For BaCaTi2O6 (Pmm2), the band gap depends on strain along [010] under uniaxial stress. The aim is a value of 1.85 eV, within 0.01 eV. The calculations are done with LDA in GPAW. The structures came from an earlier relaxation. That relaxation used r2SCAN. The settings at which a calculation may be performed are restricted to 0, +1.5, +3 and +4.5 %.

A first calculation at 0 % gives 1.89 eV. An end setting was tried first, and the value was too high. The remaining settings all lie on one side of it. Next comes +3 %, which gives 1.82 eV.

A straight line through the last two runs reaches the target at about +1.7 %. The nearest available setting is +1.5 %. It gives 1.85 eV. This is within the tolerance. The search ends here.